### Screening films that contain gallium for ionisation energy

This entry seeks, among 17 films that contain gallium, one with an ionisation energy of 5.978 eV, within 0.040 eV. The ionisation energy is calculated for one candidate at a time with r2SCAN in VASP 6.6.1. All structures were first relaxed with PBE.

The table lists the band gap for each candidate, known from earlier calculations.

```json
[
  {"candidate": "Ga3As2N(100)", "crystal structure": "Imm2", "film": "5.7 Å", "band gap (eV)": 1.01},
  {"candidate": "GaN(110)", "crystal structure": "zinc blende", "film": "4.8 Å", "band gap (eV)": 1.49},
  {"candidate": "Ga5Sb2As2P(100)", "crystal structure": "Imm2", "film": "6.3 Å", "band gap (eV)": 0.54},
  {"candidate": "Al4Ga2Sb3As3(100)", "crystal structure": "–", "film": "8 Å, Sb at the surface", "band gap (eV)": 0.84},
  {"candidate": "AlGa2In2P5(11-20)", "crystal structure": "R3m", "film": "8.0 Å", "band gap (eV)": 1.68},
  {"candidate": "Al3GaAs3P(11-20)", "crystal structure": "R3m", "film": "10.0 Å", "band gap (eV)": 1.17},
  {"candidate": "GaAlN2(010)", "crystal structure": "Pmc2_1", "film": "11.0 Å", "band gap (eV)": 2.51},
  {"candidate": "GaIn2SbP2(11-20)", "crystal structure": "P3m1", "film": "6.4 Å", "band gap (eV)": 0.72},
  {"candidate": "GaInAs2(11-20)", "crystal structure": "P3m1", "film": "8.4 Å", "band gap (eV)": 1.42},
  {"candidate": "Al2GaSb3(11-20)", "crystal structure": "P3m1", "film": "8.8 Å", "band gap (eV)": 0.97},
  {"candidate": "GaInSbP(11-20)", "crystal structure": "P3m1", "film": "4.3 Å", "band gap (eV)": 1.65},
  {"candidate": "Ga5As2P3(100)", "crystal structure": "I-4m2", "film": "7.9 Å", "band gap (eV)": 1.40},
  {"candidate": "Al4GaP5(100)", "crystal structure": "I-4m2", "film": "5.8 Å", "band gap (eV)": 0.69},
  {"candidate": "Al3Ga2SbAs4(11-20)", "crystal structure": "R3m", "film": "8.2 Å", "band gap (eV)": 1.24},
  {"candidate": "Li2AlGaO4(010)", "crystal structure": "C2/m", "film": "7.2 Å", "band gap (eV)": 3.08},
  {"candidate": "Sc2Al3GaN6(100)", "crystal structure": "C2/m", "film": "13.6 Å", "band gap (eV)": 1.12},
  {"candidate": "Al5Ga3B2N10(11-20)", "crystal structure": "–", "film": "8 Å, B at the surface", "band gap (eV)": 2.54}
]
```

For films that contain gallium, earlier results show that the ionisation energy is mostly higher where the band gap is larger. This rule guides which candidate comes next.

For GaInAs2(11-20), the first candidate, the calculation gives 5.361 eV.

Since the result falls short of the target, GaAlN2(010) follows, its band gap being larger at 2.51 eV. The result is 5.975 eV.

The search ends here, since this crystal meets the target of 5.978 eV.